**Searching among crystals that contain manganese for a given mean nearest-neighbour distance**

Calculations with TM in VASP are used to find which of 11 crystals that contain manganese reaches a mean nearest-neighbour distance of 2.45 Å, within 0.03 Å. We go through the candidates one by one. The mean atomic mass of every candidate is known beforehand and is shown below.

| candidate | mean atomic mass (u) |
|---|---|
| SrMnSO6 (P312) | 30 |
| MnAlCo2 (Heusler) | 50 |
| MnN (I4/mmm) | 34 |
| MnTe (zinc blende) | 91 |
| MnCo2Si (Heusler) | 50 |
| MnZn2 (P4/mmm) | 62 |
| SrMnSeO6 (P312) | 35 |
| MnFe (P4/mmm) | 55 |
| MnAl (CsCl type) | 41 |
| MnSn2 (P4/mmm) | 97 |
| MnCd2 (P4/mmm) | 93 |

We can make use of earlier results for crystals that contain manganese. In those, the mean atomic mass and the mean nearest-neighbour distance mostly rise together, so a higher mean atomic mass points to a larger mean nearest-neighbour distance. We begin with MnZn2. Its mean nearest-neighbour distance comes out as 2.52 Å. We are above the target, so the next crystal should have a lower mean atomic mass. MnFe fits, with 55 u, and gives 2.44 Å. The result lies within the tolerance, so we have found the crystal we wanted after two runs.